For AlGa2Sb3 (C222_1), we look for the share of Ga replaced by Mg that gives a distance to the site's neighbours of 2.7753 Å within 0.0060 Å. The distance to the site's neighbours is calculated with r2SCAN, using the unnamed plane-wave code. For this question, the set of allowed settings is fixed: 0, 6.25, 12.5 and 25 %.

Run 1 is at 12.5 % and gives 2.7580 Å.

The value is below the target. With only one run we cannot tell which way to move, so we try 25 %. The result is 2.7725 Å.

This result is within the tolerance, and the search ends after two runs.